Objective: find the shear strain between [010] and [100] at which the mean nearest-neighbour distance of FeCo (Cmme) reaches 2.379 Å, within 0.001 Å. Method: PBEsol calculations in VASP. The accessible settings are limited to 0, +1.12, +2.25 and +3.38 %.

A first calculation at 0 % returns 2.405 Å.

The first run used an end setting of the range and the result was too high. Only settings on one side remain. The next run uses +1.12 %, which gives 2.404 Å.

Continuing in the same direction, the run at +3.38 % gives 2.379 Å.

The target of 2.379 Å is met within tolerance, and the search stops here.